Using PBE in VASP 6.6.1, we search 13 crystals that contain aluminium for one with a mean nearest-neighbour distance of 2.59 Å, allowing a deviation of 0.03 Å. Candidates are calculated one at a time.

We already have the mean atomic mass for all candidates, as listed below.

```
candidate,mean atomic mass (u)
AlB5N6 (P3m1),14
Hf6AlSiC4 (P-6m2),98
AlB4Sb5 (Imm2),68
AlGa3In4As2P6 (Pm),64
Al2In2SiO8 (C2/m),34
MgAlInO4 (Imma),33
CeAl2PbO6 (R32),50
Al2O3 (Pbcn),20
Al3IrW (I4mm),91
TiAl4Co2Pt (Amm2),59
Al5Ni2 (P6_3/mmc),36
AlIn5As4P2 (Cm),80
Al3Pt (Cu3Au type),69
```

The choice of candidate is guided by earlier results for crystals that contain aluminium, in which a higher mean atomic mass mostly came with a larger mean nearest-neighbour distance. First, we calculate Al5Ni2. The result is 2.42 Å. The value falls short of the target, so we go to a higher mean atomic mass. For CeAl2PbO6 (mean atomic mass 50 u), the result is 2.02 Å. Against the rule of thumb, CeAl2PbO6 took us further from the target. The mean atomic mass is clearly not the only factor, so the search continues. Since the result is below the target, we look for a higher mean atomic mass. Al3IrW, at 91 u, gives 2.64 Å. The linear estimate from the last two results is a mean atomic mass of about 88 u. The closest remaining candidate is AlIn5As4P2, with 80 u, and it yields 2.57 Å. That is close enough to 2.59 Å, and the search among the crystals is complete.